# Finding a wanted defect formation energy among point defects in crystals that contain niobium

This section looks for a defect formation energy of 3.10 eV among 10 point defects in crystals that contain niobium, with a tolerance of 0.20 eV. Calculations use r2SCAN in VASP and are done one by one.

For each candidate, the outward shift of the neighbours from earlier calculations is shown in the table.

| candidate | crystal structure | defect | mean outward shift of neighbours (Å) |
|---|---|---|---|
| Nb7MoN8 | Pmm2 | Nb vacancy (site 5 of 5), cell of 31 atoms | 0.044 |
| Ti2TaNbAl12 | Pmmm | Al vacancy (site 6 of 6), cell of 31 atoms | -0.036 |
| NbMoC2 | P-3m1 | Nb vacancy, cell of 35 atoms | 0.110 |
| Ta3NbC4 | P-6m2 | Nb vacancy, cell of 31 atoms | 0.039 |
| NbWSi4 | Cmmm | Si vacancy (next to 3 Nb, 5 Si and 2 W), cell of 35 atoms | 0.019 |
| TiNbC2 | P4/mmm | Ti-on-Nb antisite, cell of 32 atoms | -0.019 |
| Hf2NbC3 | I4/mmm | Hf vacancy, cell of 29 atoms | 0.083 |
| NbAlRu2 | Heusler | Ru vacancy, cell of 31 atoms | -0.059 |
| KNbO3 | Amm2 | K vacancy, cell of 29 atoms | 0.028 |
| Nb6AlGa | Pm-3 | Nb-on-Ga antisite, cell of 32 atoms | 0.019 |

Earlier results for point defects in crystals that contain niobium show that those with a larger outward shift of the neighbours mostly have a higher defect formation energy. This guides the choice. A first calculation on the Nb vacancy in NbMoC2 gives 4.54 eV. The result exceeds the target. We move to the Hf vacancy in Hf2NbC3, with a smaller outward shift of the neighbours of 0.083 Å, and get 7.79 eV. The result for the Hf vacancy in Hf2NbC3 moved away from the target, against the rule of thumb. The outward shift of the neighbours is not all that counts. The search continues. To bring the value down, a crystal with a smaller outward shift of the neighbours is chosen. This is the Al vacancy in Ti2TaNbAl12 (-0.036 Å), which gives 2.99 eV. This is the crystal sought. The search ends after three runs.